Setting the volume per atom of Al2Ga2PN3 (Cm) through adjustment of the strain along [010] under uniaxial stress

The aim is to find the strain along [010] under uniaxial stress at which the volume per atom of Al2Ga2PN3 (Cm) reaches 13.54 Å³, to within 0.01 Å³. This is answered with MACE-MPA-0 calculations in MACE 0.3.16. The set of permitted settings is limited to 0, +1.2, +2.4 and +3.6 %, and any run must use one of these.

A first calculation at 0 % returns 13.46 Å³.

The value so far is too low. Since stretching a crystal usually gives it more volume, the next setting lies on the side this indicates, and +1.2 % gives 13.54 Å³.

That lies within tolerance of the target of 13.54 Å³, and the search stops after two runs.